At which biaxial strain in the (11-20) plane does the volume per atom of Cd5Se2S3 (R3m) reach 25.780 Å³, within 0.030 Å³? Calculations with Stillinger-Weber in LAMMPS 22 Jul 2025 can answer this. Runs were possible at a fixed set of settings only. These were -1.5, -1, -0.5 and 0 %.

The search begins at −1 %, with a result of 25.585 Å³.

The search tries −0.5 % next and gets 25.764 Å³. The reason for this choice is simple. The value was too low, and stretching a crystal usually gives it more volume. This is close enough to the target of 25.780 Å³. The search stops after two runs.